Finding the strain along [110] under uniaxial stress that gives ZrO2 (P4_2/nmc) a chosen mean nearest-neighbour distance

Calculations with LDA in SIESTA 5.4.2 are used to find the strain along [110] under uniaxial stress at which ZrO2 (P4_2/nmc) has a mean nearest-neighbour distance of 2.0842 Å. A deviation of up to 0.0004 Å is accepted. Only 0, +1, +2 and +3 % are possible as settings for the runs.

The search starts at 0 %. The result is 2.0782 Å. The current result is too low, and stretching a crystal usually moves its atoms apart. The search therefore continues with +2 %, which gives 2.0843 Å. This is within the tolerance. The search is complete.